Screening of crystals that contain cobalt for a given density

The aim was to find which of 12 crystals that contain cobalt has a density of 4.0 g/cm³, within 0.3 g/cm³. Candidates were calculated one after another using RPBE in SIESTA. The table below gives the known mean atomic mass for each candidate.

| candidate | structure | mean atomic mass (u) |
|---|---|---|
| CoF2 | rutile | 32 |
| V2Co | antifluorite | 54 |
| CoNiRuSi6 | Imm2 | 43 |
| Al2Co | Fddd | 38 |
| CoW | Pmma | 121 |
| Fe2CoPd | P4/mmm | 69 |
| Nb7Co6 | R-3m | 77 |
| Al4CoPt | I422 | 60 |
| Co4AgRh | P-6 | 74 |
| Zr4Co4BiSb3 | P-43m | 98 |
| Co2Ni2Si3Ge | Pm | 49 |
| TaCo2Rh | P4/mmm | 100 |

In earlier results for crystals that contain cobalt, crystals whose mean atomic mass is higher mostly have a higher density. We rely on this trend when selecting candidates.

1. For the first candidate, Nb7Co6, the density came out as 8.8 g/cm³.
2. With the result above the target, we turned to Al2Co, whose mean atomic mass of 38 u is lower. It yielded 4.4 g/cm³.
3. A linear estimate from the last two results places the target near a mean atomic mass of 34 u. The closest remaining candidate is CoF2 (32 u), which gave 4.2 g/cm³.

It is therefore the crystal that was looked for. The search required three runs.